Adjustment of the band gap of SrTe (rock salt) by volume per atom

The following runs, performed with PBEsol in the unnamed code, seek the volume per atom that brings the band gap of SrTe (rock salt) to 1.77 eV, with a tolerance of 0.02 eV. Calculations are available only at the following settings: 33.855, 34.675, 35.993 and 39.308 Å³.

A first calculation at 33.855 Å³ returns 1.39 eV.

At the extreme setting used first, the value was too low. This leaves only the settings on one side to be tried. The run at 34.675 Å³ gives 1.46 eV.

From the last two runs, a linear estimate puts the target at about 38.31 Å³. Of the settings available, 39.308 Å³ lies closest, and there the result is 1.78 eV.

The deviation from the target is within the tolerance, and the search stops here.